We want to find the biaxial strain in the (10-10) plane at which Ga3As2P (P6_3mc) has a volume per atom of 22.36 Å³, give or take 0.05 Å³. To get there we run PET-MAD-S 1.6 calculations in UPET. The list of possible settings is short: -0.8, 0, +0.8 and +1.6 %. Nothing outside that list can be run.

A first run at +0.8 % gives 22.21 Å³. Here the physics tells us where to go: stretching a crystal usually gives it more volume. Our value is too low, so we step to +1.6 % and get 22.48 Å³. There is no setting left to try. Between +0.8 % and +1.6 %, which are neighbours, the result passes 22.36 Å³, but both runs fall outside the tolerance. We report +1.6 % as the closest, with 22.48 Å³, and note that a straight line between the two results gives about +1.24 %.